Among 10 crystals that contain sulfur I want to find one with a minimum direct gap of 1.719 eV, within 0.060 eV. The minimum direct gap is computed with PBEsol in SIESTA 5.4.2 for one candidate after another. From earlier calculations I already know the formation energy of each candidate:

```json
[
  {"candidate": "Zn2SeS", "structure": "I-42d", "formation energy (eV/atom)": -0.75},
  {"candidate": "LiAgS", "structure": "half-Heusler", "formation energy (eV/atom)": -0.57},
  {"candidate": "Ba2MgS3", "structure": "P-3m1", "formation energy (eV/atom)": -1.95},
  {"candidate": "Mg2Cd3TeS4", "structure": "I-4m2", "formation energy (eV/atom)": -0.88},
  {"candidate": "VBS4", "structure": "I-4", "formation energy (eV/atom)": -0.50},
  {"candidate": "Cd2SnPb2S5", "structure": "R3m", "formation energy (eV/atom)": -0.61},
  {"candidate": "Zn2GaCuS4", "structure": "I-42m", "formation energy (eV/atom)": -0.72},
  {"candidate": "GaInCu2S4", "structure": "I-4", "formation energy (eV/atom)": -0.61},
  {"candidate": "TaAgS3", "structure": "R3c", "formation energy (eV/atom)": -0.62},
  {"candidate": "YPS4", "structure": "I-4", "formation energy (eV/atom)": -0.99}
]
```

For crystals that contain sulfur, I know from earlier results that the minimum direct gap mostly falls as the formation energy rises. Where I need a smaller minimum direct gap, I pick a candidate whose formation energy is higher. For Ba2MgS3, the first candidate, I find 2.455 eV. Too high, then. I move to YPS4, whose formation energy is higher at -0.99 eV/atom, and get 2.087 eV. Since the value lies above the target, I choose a crystal with a higher formation energy. This is Zn2SeS (-0.75 eV/atom), which gives 1.845 eV. From a linear estimate based on the last two results, the target should lie near a formation energy of -0.63 eV/atom. The closest remaining candidate is TaAgS3 (-0.62 eV/atom). It gives 0.864 eV. Drawing a straight line through the two latest points, I expect the target at a formation energy of about -0.73 eV/atom. I take Zn2GaCuS4, at -0.72 eV/atom, the nearest one left, and obtain 1.463 eV. This is where the search ends without a match. The rule and the results both point to a formation energy between -0.75 eV/atom and -0.72 eV/atom, and no untried candidate has one there. The nearest result belongs to Zn2SeS, at 1.845 eV.